## Screening crystals that contain tellurium by minimum direct gap

Using VASP 6.6.1 at the HSE06 level, we looked for a crystal among 12 crystals that contain tellurium whose minimum direct gap is 2.24 eV, within 0.08 eV, one calculation at a time. All structures were relaxed with PBEsol before these calculations. Each candidate's mean atomic mass, already known, is given below.

```
candidate,mean atomic mass (u)
CdHg3Te4 (P-43m),153.1
MgTe2 (Pa-3),93.2
CdHgTeSe (Pmm2),129.9
Mg4HgTe5 (R3m),93.6
GaCuTeS (R3m),73.2
ZnBeTeSe (R3m),70.2
MgZnTeSe (Pmm2),74.1
WTeO6 (P2_1),50.9
ZnHg2PbTe4 (Pmm2),148.0
Mg2TeS (P6_3mc),52.1
ZnPb4TeSe4 (P3m1),133.8
SnPb2Te2Se (P-3m1),144.5
```

The choice is guided by earlier results for crystals that contain tellurium: in these, a higher mean atomic mass usually comes with a smaller minimum direct gap.

1. The first candidate is MgTe2, with a minimum direct gap of 1.78 eV.
2. The result is below the target, so we moved to ZnBeTeSe, whose mean atomic mass is lower at 70.2 u. It gives 2.52 eV.
3. The last two results, taken on a straight line, point to a mean atomic mass near 78.9 u. Next is MgZnTeSe, closest at 74.1 u. It gives 2.23 eV.

This meets the target of 2.24 eV, so it is the crystal in question.